The question considered is which of 12 crystals that contain gallium reaches a minimum direct gap of 0.6 eV, with a tolerance of 0.1 eV. The minimum direct gap is computed candidate by candidate, with PBEsol+D3(BJ) in GPAW. The crystal structures were relaxed beforehand with PBE. The following table gives the known mean atomic mass for all candidates.

\begin{tabular}{lr}
\hline
candidate & mean atomic mass (u) \\
\hline
AlGa2InSe6 (Cm) & 75.51 \\
AlGa2InS6 (Cm) & 47.36 \\
Al2GaAs2P (Imm2) & 50.75 \\
Ga2BAs3 (Imm2) & 62.50 \\
AlGa3As2P2 (Amm2) & 55.99 \\
AlGaIn2O6 (P-6m2) & 42.23 \\
GaP (wurtzite) & 50.35 \\
Al5GaAs4P2 (Cm) & 47.19 \\
GaN (zinc blende) & 41.87 \\
Mg2Ga2O5 (P2\_1/m) & 29.78 \\
GaInO3 (R32) & 46.51 \\
Al4GaP5 (I-4) & 33.25 \\
\hline
\end{tabular}

For crystals that contain gallium, earlier results indicate that mean atomic mass and minimum direct gap mostly move in opposite directions. Candidates with a higher mean atomic mass are therefore expected to have a smaller minimum direct gap.

The first calculation, for Al5GaAs4P2, yields 1.6 eV. The value is above the target. Next comes a crystal with a higher mean atomic mass: Ga2BAs3, at 62.50 u. Its result is 0.6 eV. The result is close enough to 0.6 eV, so this is the crystal that was looked for. The search took two runs.